The question addressed here is the biaxial strain in the (001) plane needed for the volume per atom of GaAgTe2 (I-42d) to reach 31.973 Å³ within 0.020 Å³. It is answered by MACE-MPA-0 calculations run in MACE. Calculations are available only at 0, +0.5, +1 and +1.5 %.

The first run, at +0.5 %, gives 31.878 Å³. So far the value is too low. It is known that stretching a crystal usually gives it more volume. The next run accordingly used +1.5 % and obtained 32.081 Å³.

From a linear estimate through the last two points, the target lies at about +0.97 %. The next run therefore uses +1 % and gives 31.980 Å³. With this result inside the tolerance, the search is complete.